The task: find, among 14 films that contain carbon, a crystal whose ionisation energy is 4.774 eV within 0.100 eV. We run PBEsol in VASP, one candidate at a time.

The table shows the mean nearest-neighbour distance of every candidate, taken from earlier calculations.

| candidate | crystal structure | film | mean nearest-neighbour distance (Å) |
|---|---|---|---|
| Al5InSeC3S2(10-10) | – | 10 Å, In at the surface | 2.05 |
| CsCSN(100) | Pnma | 11.9 Å | 1.78 |
| SrCO3(001) | Pnma | 12.6 Å | 1.54 |
| TiSiC2(11-20) | P3m1 | 9.7 Å | 1.88 |
| HfSiC2(11-20) | P3m1 | 5.0 Å | 1.94 |
| Si3PbC4(11-20) | P3m1 | 8.1 Å | 1.85 |
| SrMg4PbC2O2(11-20) | – | 8 Å, Pb at the surface | 2.11 |
| TiSi3C4(11-20) | P3m1 | 6.3 Å | 1.84 |
| ZrSiC2(10-10) | P6_3mc | 8.5 Å | 1.92 |
| K4TeC4S3N4(010) | – | 13 Å, Te at the surface | 1.73 |
| BaMgC2O6(11-20) | R-3m | 5.0 Å | 1.49 |
| Al2CO(11-20) | R3m | 9.7 Å | 1.88 |
| Si2CN4(100) | Aea2 | 11.0 Å | 1.48 |
| Y2MgC2(11-20) | P-6m2 | 7.5 Å | 2.24 |

In earlier results for films that contain carbon, the ionisation energy was mostly lower where the mean nearest-neighbour distance was larger. This tells us which candidate to try next.

Starting with SrCO3(001), we get 4.486 eV. Below the target, so a smaller mean nearest-neighbour distance is next: Si2CN4(100) with 1.48 Å. Result: 6.610 eV. A linear estimate through the last two points suggests a mean nearest-neighbour distance near 1.53 Å. BaMgC2O6(11-20), with 1.49 Å, is the nearest candidate left, and it gives 6.537 eV. Look at the interval first. The rule and the results put the wanted mean nearest-neighbour distance between 1.49 Å and 1.54 Å. Then look at what is still untried: none of it lands in that interval. That leaves SrCO3(001) as the closest result, at 4.486 eV, after three runs.